Calculations with PBEsol in VASP 6.6.1 show at which strain along [001] under uniaxial stress the band gap of SiC (zinc blende) comes to 0.82 eV, within 0.02 eV. We can compute results at -3, -2, -1 and 0 %, and at no other setting.

A first run at 0 % gives 1.23 eV. The search started from an extreme setting. That run gave a value that was too high. All remaining settings therefore lie on one side. The next choice was −1 %, which gave 1.10 eV. The last two runs suggest, on a straight line, about −3.2 %. So the next run is at −3 %, the nearest setting. It gives 0.83 eV. The value falls within the tolerance. The search took three runs in all.